From a set of 15 crystals that contain phosphorus, a crystal with a band gap of 0.986 eV (tolerance 0.200 eV) is sought. The calculations are carried out with TPSS in VASP, for one candidate at a time. The calculations start from structures that had already been relaxed at the PBEsol level.

The mean atomic mass of each candidate is already known and is listed below.

```
candidate    structure  mean atomic mass (u)
Al3AsP2           P3m1                 36.30
Rb2BaMgP2O8      P-3m1                 37.32
B2PN              P3m1                 16.65
CaCr2AsP          I4mm                 49.99
Li5PS4Cl2         Amm2                 22.07
In2AsP              Cm                 83.88
BaMnSbP         I4/mmm                 86.25
Ta3W3B2P2         Amm2                117.79
In3BiAsP          Imm2                109.89
CaTi4P6O24         R-3                 22.90
Al2GaIn2P5         R3m                 50.82
In8Sb3As2P3         Pm                 95.41
Ga2In3P5          Imm2                 63.88
YPO4            P6_222                 30.65
InBSbP             R3m                 69.59
```

Among crystals that contain phosphorus, earlier results indicate that a higher mean atomic mass mostly goes with a smaller band gap. The choice of candidates follows this trend.

The first candidate is InBSbP, whose band gap comes out as 0.460 eV. With the value too low, Ga2In3P5 is chosen next for its lower mean atomic mass of 63.88 u. The calculation returns 1.077 eV. This is close enough to the target of 0.986 eV, and the search concludes with this crystal after two runs.